At which biaxial strain in the (0001) plane does the volume per atom of Hg2TeS (P3m1) come to 31.503 Å³, within 0.070 Å³? This is answered by AM05 calculations carried out in SIESTA 5.4.2. Only -2, -1, 0, +1 and +2 % are supported as settings for new runs.

A first run is made at -2 %, giving 30.269 Å³. It is known that stretching a crystal usually gives it more volume. With the current value too low, 0 % was therefore chosen next, and 30.957 Å³ was obtained. A linear estimate from the last two runs puts the target near +1.6 %. At +2 %, the closest setting available, 31.638 Å³ is obtained. Since the target falls between the values at 0 % and +2 %, a run at +1 % follows, yielding 31.302 Å³. The search ends without a match. The results for +1 % and +2 %, which are adjacent settings, bracket 31.503 Å³, yet both fall outside the tolerance. +2 % comes closest, at 31.638 Å³. Linear interpolation places the target at roughly +1.6 %.